**Which strain along [100] under uniaxial stress gives CeNO4 (Cmcm) the wanted volume per atom**

Finding the strain along [100] under uniaxial stress at which the volume per atom of CeNO4 (Cmcm) is 17.298 Å³, within 0.020 Å³, took several PBE calculations in VASP 6.6.1, which I describe below. Runs are possible only at -3, -1.5, 0, +1.5 and +3 %, so that is the set of settings to choose from.

I started at 0 % and got 17.019 Å³. The value so far was too low, and since stretching a crystal usually gives it more volume, the next setting had to lie on the side that corrects this. I chose +1.5 %, which gave 17.157 Å³. On a straight line through the previous two points the target falls at about +3.0 %. Taking the nearest setting, +3 %, gave 17.291 Å³. Since this lies within the tolerance, the search was complete after three runs.